Find which of 9 crystals with the zinc-blende structure has an effective electron mass within 0.01 mₑ of 0.13 mₑ. Each candidate is calculated in turn, using rSCAN in GPAW. The following table lists the minimum direct gap for each candidate, taken from earlier calculations.

| candidate | minimum direct gap (eV) |
|---|---|
| ZnSe | 1.88 |
| ZnS | 2.72 |
| GaP | 2.26 |
| AlP | 3.89 |
| CdTe | 1.13 |
| CuBr | 0.85 |
| InP | 1.02 |
| ZnTe | 1.80 |
| GaAs | 0.92 |

For crystals with the zinc-blende structure, earlier results show the effective electron mass is mostly larger where the minimum direct gap is larger. That points the way.

The calculation for InP, taken first, gives 0.07 mₑ. Too low, so ZnTe is tried next, with its larger minimum direct gap of 1.80 eV. Result: 0.11 mₑ. A straight line through the last two results puts the target at a minimum direct gap of about 2.19 eV. Of those left, GaP is nearest (2.26 eV) and gives 0.30 mₑ. From the last two results, a straight line places the target at about 1.85 eV in minimum direct gap. We take ZnSe (1.88 eV) and obtain 0.13 mₑ. That is close enough to the target, so this crystal is the answer.